We seek, among 9 crystals that contain tantalum, a crystal whose Young's modulus equals 323.76 GPa to within 9.00 GPa, calculating the Young's modulus of each candidate in turn with UPET using PET-OMat-S.

As a starting point, the formation energy of every candidate is available from earlier calculations, and these values are given in the following table.

| candidate | structure | formation energy (eV/atom) |
|---|---|---|
| Ta2Co9W | R3m | −0.20 |
| TiTa2VB4 | P2/m | −0.53 |
| Ta2SiGe | Pmmm | −0.11 |
| TiTa6 | R-3 | 0.02 |
| Ta2PtWSi2Ge2 | Pm | −0.07 |
| TaW5Mo2 | I4/mmm | −0.05 |
| TiTa2CrN4 | P3m1 | −0.86 |
| Ta3NbC4 | Pm-3m | −0.61 |
| Ta5W3 | Im-3m | −0.06 |

Earlier results for crystals that contain tantalum point to a common trend: where the formation energy is higher, the Young's modulus is mostly lower. This relation guided the choice of candidates.

Calculated first, Ta5W3 has a Young's modulus of 139.22 GPa.

The value lies below the target, which points to a candidate whose formation energy is lower. For TiTa2VB4, with −0.53 eV/atom, the result is 318.33 GPa.

As this result meets the target within the tolerance, this crystal is the one being looked for, and the search was complete after two runs.